The search concerns 11 crystals of four elements, of which one with an effective hole mass of 1.405 mₑ (within 0.070 mₑ) is wanted. Each effective hole mass is calculated separately with WC in Quantum ESPRESSO 7.5. The crystal structures had been relaxed beforehand with PBEsol. The candidates are listed below together with their band gap, taken from earlier calculations.

```
candidate	structure	band gap (eV)
TiPbTeO2	P4mm	0.351
ScAlGaN3	I4mm	0.756
MgScGaO4	R3m	3.201
Zn4TeSe2S	Pm	0.726
NaGa2AgSe4	I-4	0.856
ZnCd2SeS2	P3m1	0.538
Cd5HgSe3S3	Cm	0.361
WMoPb2O8	I-4	2.728
Rb2BrClO6	Cm	3.876
Li2TaSbO6	R-3	3.068
ZrHf2TiO8	I-4	3.434
```

Earlier results for crystals of four elements show that a larger band gap mostly goes with a larger effective hole mass. This is used to guide the choice.

An effective hole mass of 1.565 mₑ is obtained for the first candidate, ZrHf2TiO8.

The value lies above the target. The next candidate, MgScGaO4, has a smaller band gap (3.201 eV) and yields 1.445 mₑ.

With this result, the search is concluded. This crystal meets the target.